This entry records a search among 14 crystals of four elements for one with a minimum direct gap of 0.5 eV, within 0.1 eV. Candidates are calculated one after another with BLYP, using SIESTA. The crystal structures were relaxed beforehand with PBE. The candidates are listed below with their mean atomic mass, which is already known.

| candidate | structure | mean atomic mass (u) |
|---|---|---|
| NaZr2HO5 | Cm | 32 |
| Ga2InAsP2 | Imm2 | 65 |
| NaCa2Ta3O10 | P4/mmm | 50 |
| KLaHf2Se6 | P4/mmm | 101 |
| NaLaZr2O6 | P4/mmm | 44 |
| NaScHf2O6 | I-42m | 52 |
| Ba4MgZr5O15 | Cmmm | 51 |
| Y2AlGaO6 | R3 | 37 |
| Ba2NaTa3O10 | P4/mmm | 63 |
| NaScSn2O6 | I-42m | 40 |
| La2YAlO6 | P4/mmm | 49 |
| YGaIn3N5 | R3m | 57 |
| BaAl2SnO6 | R3 | 41 |
| ScAl2BN4 | Pm | 21 |

Earlier results for crystals of four elements show that those with a higher mean atomic mass mostly have a smaller minimum direct gap, which guides the choice of candidate. The search starts with NaZr2HO5, which gives 3.3 eV. Too high, so Ga2InAsP2 is chosen next for its higher mean atomic mass of 65 u. Its result is 0.5 eV. This is the crystal being sought, so the search ends here.